The question here is which of 11 crystals that contain magnesium has a band gap of 0.483 eV, within 0.060 eV. We calculate the band gap for one candidate at a time, using PBE in VASP 6.6.1.

The table below gives the mean nearest-neighbour distance for each candidate, taken from earlier calculations.

| candidate | mean nearest-neighbour distance (Å) |
|---|---|
| MgAg4Ge (P-6m2) | 2.742 |
| MgZn2O3 (C222_1) | 1.991 |
| MgCoO2 (R-3m) | 2.106 |
| Mg2Ni (P6_222) | 2.645 |
| MgSi2GeO6 (R3) | 1.824 |
| Mg2CdSe3 (P-3m1) | 2.780 |
| SrMg2 (cubic Laves) | 3.403 |
| MgZnTeSe (P3m1) | 2.610 |
| MgAg2SnSe4 (C2/m) | 2.758 |
| Mg3CdS4 (Pm-3m) | 2.655 |
| MgZn2WO6 (I4/m) | 1.977 |

In crystals that contain magnesium, as earlier results show, the band gap mostly decreases as the mean nearest-neighbour distance becomes larger. This served as our guide in the search. The first candidate is MgAg4Ge, and its band gap comes out as 0.000 eV. Too low, so we move to a smaller mean nearest-neighbour distance. The candidate MgZnTeSe has 2.610 Å and gives 0.472 eV. This crystal is the one the search was after. Finding it took two runs in total.